We look for the thickness of a film with (11-20) faces at which MgCd3Te2S2 (R3m) has a minimum direct gap of 2.2 eV. A deviation of up to 0.1 eV is accepted. The calculations use PBEsol in VASP 6.6.1. We can run calculations at the following settings only: 4.3, 6.5, 8.7 and 10.8 Å.

A first calculation at 8.7 Å yields 1.5 eV. The value so far is too low. The direction of change is not yet known. A run at 10.8 Å is made to find it. It gives 1.3 eV. That step led away from the target. The next setting, 6.5 Å, lies on the other side. It yields 1.7 eV. The last step helped but did not go far enough. The next run, at 4.3 Å, goes further. It gives 2.2 eV. The result lies within the tolerance. The search took four runs in total.